Target: a Young's modulus of 84.89 GPa ± 0.90 GPa for CaS (rock salt), by adjusting the share of S replaced by Se. Calculations: PBEsol, Quantum ESPRESSO. The calculations can be run at 0, 25, 50, 75 and 100 % and at no other settings.

The search begins at 25 %, with a result of 97.97 GPa. The value is too high. With a single point the direction is unclear, so we try 0 %, which gives 102.97 GPa. From a linear estimate the target lies at about 90 %. Running at the nearest setting, 100 %, yields 85.52 GPa. That is close enough to the target of 84.89 GPa, and no further runs are needed.